The question addressed here is which of 10 crystals of space group Imm2 reaches a minimum optical phonon frequency of 94.9 cm⁻¹, allowing a deviation of 3.0 cm⁻¹. Candidates were calculated singly with SevenNet-l3i5 in SevenNet 0.13.0.

Values of the bulk modulus from earlier calculations are available for all candidates and are shown in the table.

```json
[
  {"candidate": "Pd3Rh5W", "bulk modulus (GPa)": 239.36},
  {"candidate": "CdHg4S5", "bulk modulus (GPa)": 50.43},
  {"candidate": "CdHg4Te5", "bulk modulus (GPa)": 33.68},
  {"candidate": "FeCoNiSi6", "bulk modulus (GPa)": 180.35},
  {"candidate": "ZnCdHgTe3", "bulk modulus (GPa)": 36.96},
  {"candidate": "CoCu3Pt3", "bulk modulus (GPa)": 205.43},
  {"candidate": "CdHg4Se5", "bulk modulus (GPa)": 43.55},
  {"candidate": "YScInN3", "bulk modulus (GPa)": 164.27},
  {"candidate": "Al3As2P", "bulk modulus (GPa)": 74.54},
  {"candidate": "Zn2CuO3", "bulk modulus (GPa)": 123.63}
]
```

Among crystals of space group Imm2, a higher bulk modulus has in earlier results mostly gone together with a higher minimum optical phonon frequency, and the search makes use of this.

The value obtained for CoCu3Pt3, the starting candidate, is 34.3 cm⁻¹.

The next candidate is Pd3Rh5W, selected for its higher bulk modulus of 239.36 GPa, since the previous value was too low. Its result is 97.0 cm⁻¹.

This is the crystal that was looked for, and the search concludes after two runs.